# Picking a crystal by its formation energy from crystals that contain tantalum

Our task is to find, among 10 crystals that contain tantalum, a crystal whose formation energy is -2.672 eV/atom, within 0.100 eV/atom. We use PBE in SIESTA 5.4.2 and calculate one candidate after another.

Before we start, it helps to look at the mean nearest-neighbour distance of each candidate. These values come from earlier calculations:

```
candidate	structure	mean nearest-neighbour distance (Å)
Ta2Sb	P6_3/mmc	2.818
Na3Ta2NbO9	P-3m1	2.152
TiTaSiC	R3m	2.296
TiTaRu2	P4/mmm	2.696
TiTa2NbO8	Cmm2	1.989
YTaW4	F-43m	2.867
LaLuTa2O8	P2	2.003
TaW3CN3	P3m1	2.201
Ta2CuAgO6	R32	2.053
TaW3	Cmmm	2.757
```

Earlier results tell us something useful about crystals that contain tantalum: when the mean nearest-neighbour distance is larger, the formation energy is mostly higher as well. This guides which candidate we pick. We begin with TiTaSiC, and the result is -0.613 eV/atom. The value is above the target. We move to a smaller mean nearest-neighbour distance and pick TiTa2NbO8, with 1.989 Å, which gives -2.752 eV/atom. So this is the crystal we were looking for, and the search stops here after two runs.